# A search over biaxial strain in the (0001) plane for the wanted mean nearest-neighbour distance of SrHfO3 (R-3)

Which biaxial strain in the (0001) plane brings the mean nearest-neighbour distance of SrHfO3 (R-3) to 2.1444 Å? We accept anything within 0.0010 Å. To find out, we run PBEsol in the unnamed code. There are runs at -1, 0, +1 and +2 %. Those are the only settings we can use.

First try: 0 %. That gives 2.1250 Å. The value came out too low. What we know is that stretching a crystal usually moves its atoms apart. So +2 % is the sensible next step. It gives 2.1450 Å. That result falls inside the tolerance. The search ends here, with two runs in total. If we interpolate between the runs, we get about +1.94 % for exactly 2.1444 Å.